**Matching a target maximum zone-centre phonon frequency without LO shift within crystals that contain fluorine**

Task: among 12 crystals that contain fluorine, find one with a maximum zone-centre phonon frequency without LO shift of 516 cm⁻¹, within 10 cm⁻¹. I compute one candidate at a time, using SevenNet-0 in SevenNet. Earlier calculations give the mean nearest-neighbour distance of each candidate:

| candidate | structure | mean nearest-neighbour distance (Å) |
|---|---|---|
| LiSbF4 | R-3m | 2.17 |
| BaHfO2F2 | R3m | 2.21 |
| BePdF6 | R-3 | 1.78 |
| NaLiSb2F12 | R-3m | 1.95 |
| HfGe3F10 | Pmmm | 2.25 |
| Sc4N3F3 | C2 | 2.09 |
| NaH6SO6F | R3 | 1.17 |
| InCuF4 | Cmmm | 2.14 |
| LiZn5O3F5 | R3m | 2.01 |
| BaCdAsF | P4/nmm | 2.75 |
| KBaGeO3F | P-6m2 | 2.12 |
| ZnF2 | rutile | 2.07 |

For crystals that contain fluorine, I know from earlier results that the maximum zone-centre phonon frequency without LO shift is mostly lower when the mean nearest-neighbour distance is larger. I pick candidates accordingly. First candidate: NaH6SO6F. Result: 3462 cm⁻¹. That is above the target. Next is HfGe3F10, with a larger mean nearest-neighbour distance of 2.25 Å. Result: 511 cm⁻¹. That matches 516 cm⁻¹, so the search ends here.